Using GPAW and PBEsol, we search for the biaxial strain in the (110) plane at which BaTiO3 (P4mm) reaches a strain normal to the plane of 1.1 % within 0.1 %. Calculations are available only at the following settings: -2, -1, +1 and +2 %.

To start, we try -1 %, which gives 0.5 %. Recall that a crystal that is stretched in a plane usually gets thinner across it. The value so far being too low, the next run takes -2 %, and the result is 1.1 %. Since this result is within the tolerance of the target, no further run is needed.